AlGa3O6 (Cm): solving for the share of Ga replaced by In at a wanted band gap

Calculations with HSE06@PBE in GPAW were used to find the share of Ga replaced by In at which the band gap of AlGa3O6 (Cm) is 3.7 eV, within 0.1 eV. The input structures are PBE-relaxed. Only 0, 33.3, 66.7 and 100 % can be run, and nothing in between.

Starting at 0 % gives 4.2 eV. Too high at the extreme setting means the remaining settings are all on one side. The next run uses 33.3 % and returns 3.7 eV. The target was 3.7 eV, and this result is within the tolerance, which ends the search.